The electron affinity of films that contain thallium compared with a target value

Which of 12 films that contain thallium has an electron affinity of 4.6 eV, within 0.1 eV? The electron affinity is calculated for one candidate at a time, with PBEsol in VASP.

Listed below, for each candidate, is the band gap as obtained in earlier calculations.

```
candidate             crystal structure                     film  band gap (eV)
TlCuSe2(110)                      I-42d                    4.1 Å           0.26
Sc2Tl5Bi3Te10(11-20)                  –  11 Å, Sc at the surface           0.49
TlHgSe(001)                           –   7 Å, Tl at the surface           0.41
K2Tl3I5(110)                          –   15 Å, K at the surface           1.76
GaInTl2Se4(110)                    P2/m                   13.6 Å           1.11
Tl3IBr2(11-20)                    P-6m2                    9.1 Å           2.28
ScTlSe2(11-20)                     R-3m                    3.9 Å           1.98
InTlS2(11-20)                      R-3m                    3.8 Å           1.67
Na4TlBrCl4(11-20)                  R-3m                    6.1 Å           2.77
CaScTlN2(11-20)                     R3m                    6.8 Å           1.38
ZnTl2GeSe4(100)                   I-42m                    4.0 Å           0.86
TlBiTe2(11-20)                     R-3m                    4.5 Å           0.95
```

In the earlier results for films that contain thallium, the electron affinity was mostly smaller for crystals whose band gap is larger. This trend guided the order in which candidates were examined.

The calculation for the first candidate, CaScTlN2(11-20), yields 2.4 eV.

The last value lies below the target. Moving to a smaller band gap, TlHgSe(001) (0.41 eV) is calculated, and 3.9 eV is obtained.

With the result too low, TlCuSe2(110) is taken next, as its band gap of 0.26 eV is smaller. It gives 4.6 eV.

The target 4.6 eV is thereby met, so this crystal was taken as the one looked for.